The question here is at which biaxial strain in the (0001) plane the band gap of GaInSeS (P3m1) reaches 0.44 eV, within 0.04 eV. I answer it with calculations using PBE+D3(BJ) in VASP. The calculations can be set up at 0, +1.5, +3 and +4.5 %, and at no other settings.

The first run, at 0 %, gives 0.75 eV. The starting point was the extreme setting, and the value it produced was too high. Because no setting lies further out, the remaining candidates are all on one side. Running +3 % gives 0.33 eV.

With the target between the runs at 0 % and +3 %, the next one is at +1.5 %, giving 0.52 eV. No setting reaches the target of 0.44 eV within the tolerance. The neighbouring settings +1.5 % and +3 % give results on either side of it, but neither is close enough. The closest is +1.5 %, with 0.52 eV. A straight line between the two results reaches the target at about +2.1 %.

For reference, here are all of these runs in the order they were carried out.

| strain (%) | band gap (eV) |
|---|---|
| 0 | 0.75 |
| 3 | 0.33 |
| 1.5 | 0.52 |